The aim is to find, among 9 crystals with the half-Heusler structure, one with a density of 8.41 g/cm³, within 0.20 g/cm³. Candidates are calculated one by one with PBE in VASP. Known mean atomic masses of the candidates:

\begin{tabular}{lr}
\hline
candidate & mean atomic mass (u) \\
\hline
MnCoSb & 78.5 \\
CdPtPb & 171.6 \\
CoMoSi & 61.0 \\
SrCuSb & 91.0 \\
TaCoSb & 120.5 \\
TiRuTe & 92.2 \\
GdNiSb & 112.6 \\
LiZnAs & 49.1 \\
CoPdSi & 64.5 \\
\hline
\end{tabular}

For crystals with the half-Heusler structure, earlier results show mean atomic mass and density mostly rising together. A higher mean atomic mass therefore points to a higher density. First calculated is MnCoSb: 7.94 g/cm³. Too low, so the search moves to a higher mean atomic mass and takes SrCuSb (91.0 u), which yields 5.72 g/cm³. Against the rule of thumb, SrCuSb lands further from the target. The mean atomic mass alone does not decide the outcome, and the search continues. Since the result lies below the target, TaCoSb comes next, with a higher mean atomic mass of 120.5 u. Its value is 11.31 g/cm³. Linear estimate: a mean atomic mass of about 105.2 u. Nearest remaining candidate: GdNiSb, at 112.6 u, giving 8.52 g/cm³. This is the crystal the search was looking for.